At which biaxial strain in the (001) plane does the volume per atom of Fe3CoNi4Pd4 (Pmm2) come to 12.258 Å³, within 0.020 Å³? Calculations with PBEsol in the unnamed code are used to answer this. Calculations are available only at the following settings: -1.6, -0.8, 0, +0.8 and +1.6 %.

The first setting tried is 0 %, and the value there is 12.166 Å³. As the result to date is too low, and because stretching a crystal usually gives it more volume, the search moves to +1.6 %. This gives 12.334 Å³. Drawing a straight line through the last two results gives about +0.88 % for the target. The run is made at +0.8 %, the nearest available setting, and yields 12.255 Å³. That is close enough to 12.258 Å³, and no further runs are made. In total three runs were needed.

For reference, the runs described above are tabulated here in the order in which they were performed.

```
strain (%)  volume per atom (Å³)
0                         12.166
1.6                       12.334
0.8                       12.255
```